Calculations with rev-vdW-DF2 in VASP are used to find a pressure for PbSe (Cmcm). At that setting, the change in volume per atom should equal −5.939 % within 0.400 %. Calculations are available only at the following settings: 1, 2, 3 and 4 GPa.

We begin at 1 GPa. The result is −2.619 %. The value from the first run is too high. That run used the outermost setting, so nothing lies further in that direction. We therefore turn to 2 GPa, and obtain −4.765 %. On a linear estimate, the target lies at about 2.5 GPa. The nearest setting we can use is 3 GPa. There the value is −6.606 %. The settings 2 GPa and 3 GPa are neighbours, and the target of −5.939 % lies between their results. Neither result is within the tolerance. The closest is 3 GPa, with −6.606 %. A straight line between the two results reaches the target at about 2.6 GPa.